Search of crystals that contain germanium for a set value of effective electron mass

An effective electron mass of 0.34 mₑ, to within 0.01 mₑ, is sought among 8 crystals that contain germanium. Each candidate in turn is calculated with r2SCAN in VASP 6.6.1.

The following table lists the band gap of the candidates, drawn from calculations carried out earlier.

| candidate | structure | band gap (eV) |
|---|---|---|
| Si7GeC8 | F-43m | 1.79 |
| Si4Ge5Sn | I-4m2 | 0.44 |
| Nb2Co2SiGe | P-4m2 | 1.16 |
| ZrHfGe2O8 | C2/m | 2.56 |
| Si3Ge2 | Imm2 | 0.59 |
| Si3Ge2PbN8 | Pm | 1.83 |
| Si2Ge3Sn | Imm2 | 0.47 |
| Ge7C5 | R3 | 0.67 |

Among crystals that contain germanium, a larger band gap has mostly gone with a larger effective electron mass in earlier results, and the choice of candidates is guided by this. The first candidate is Si4Ge5Sn, with an effective electron mass of 0.29 mₑ. The value is too low. A crystal with a larger band gap is taken next, Ge7C5 (0.67 eV), and gives 0.33 mₑ. The search therefore ends here, after two runs, with this crystal as the answer.